The goal is a band gap of 4.569 eV for AlBN2 (P3m1), within 0.004 eV. The setting varied is the pressure. Calculations use r2SCAN in GPAW 26.7.0. The crystal structures were relaxed beforehand with PBE. The available settings are limited to 0, 5, 10 and 20 GPa.

The search starts at 0 GPa. The result is 4.581 eV.

An extreme setting was used first. Its result is too high. This leaves the settings on one side only. The workflow selects 10 GPa from them and obtains 4.558 eV.

A straight line through the last two runs reaches the target at about 5.2 GPa. The nearest available setting is 5 GPa. The run at 5 GPa gives 4.577 eV.

For 5 GPa and 10 GPa, the two results lie on opposite sides of 4.569 eV. These settings are neighbours, so no setting in between can be tried. Neither result is within the tolerance. The closer one is 4.577 eV, from 5 GPa. Linear interpolation gives an estimate of about 7.1 GPa.

The table that follows gives all runs in the sequence in which they were carried out.

```
pressure (GPa)  band gap (eV)
0                       4.581
10                      4.558
5                       4.577
```